This entry records a search among 11 films with (001) faces for one with an ionisation energy of 6.6 eV, within 0.1 eV. Candidates are calculated one after another with PBE, using GPAW.

For reference, the table below lists the mean nearest-neighbour distance of every candidate from previous calculations.

<table>
<tr><th>candidate</th><th>crystal structure</th><th>film</th><th>mean nearest-neighbour distance (Å)</th></tr>
<tr><td>NbNO(001)</td><td>P2_1/c</td><td>7.7 Å</td><td>1.91</td></tr>
<tr><td>ZnWO4(001)</td><td>P2/c</td><td>10.0 Å</td><td>1.83</td></tr>
<tr><td>TiO2(001)</td><td>C2/m</td><td>12.7 Å</td><td>1.87</td></tr>
<tr><td>SiGeO4(001)</td><td>P2/c</td><td>9.3 Å</td><td>1.74</td></tr>
<tr><td>CsGaS2(001)</td><td>C2/c</td><td>16.6 Å</td><td>2.63</td></tr>
<tr><td>CsCl(001)</td><td>rock salt</td><td>14.2 Å</td><td>3.50</td></tr>
<tr><td>CdAs(001)</td><td>Pbca</td><td>12.2 Å</td><td>2.57</td></tr>
<tr><td>KNa2AuO2(001)</td><td>Pnnm</td><td>4.0 Å</td><td>2.17</td></tr>
<tr><td>ZrHfO4(001)</td><td>P2_1</td><td>15.8 Å</td><td>2.06</td></tr>
<tr><td>GeO2(001)</td><td>P4_32_12</td><td>9.1 Å</td><td>1.75</td></tr>
<tr><td>CsI3(001)</td><td>Pnma</td><td>10.5 Å</td><td>3.19</td></tr>
</table>

The choice is guided by earlier results for films with (001) faces: in these, the ionisation energy is mostly lower where the mean nearest-neighbour distance is larger. The first calculation, for ZrHfO4(001), gives an ionisation energy of 4.5 eV. Too low, so GeO2(001) is chosen next for its smaller mean nearest-neighbour distance of 1.75 Å. Its result is 8.1 eV. A straight line through the last two results puts the target at a mean nearest-neighbour distance of about 1.88 Å. Of the candidates left, TiO2(001) comes nearest (1.87 Å), and it gives 6.9 eV. The last two results, joined by a straight line, reach the target at a mean nearest-neighbour distance of approximately 1.90 Å. The next candidate is therefore NbNO(001) (1.91 Å), giving 6.6 eV. With this result the crystal sought has been found, and the search ends.